## Finding the biaxial strain in the (100) plane that sets the mean nearest-neighbour distance of Fe3Co2 (Fmmm)

This search looks for the biaxial strain in the (100) plane at which Fe3Co2 (Fmmm) has a mean nearest-neighbour distance of 2.414 Å, within 0.001 Å. Each run uses PBEsol in VASP 6.6.1. Runs are available only at -2, -1, 0, +1 and +2 %.

Starting at 0 %, the calculation gives 2.407 Å. The last result was too low. The next setting was chosen on the side indicated by a known effect. That effect is that stretching a crystal usually moves its atoms apart. With +1 %, the value is 2.414 Å. The search finished after two runs. The last result is within the tolerance.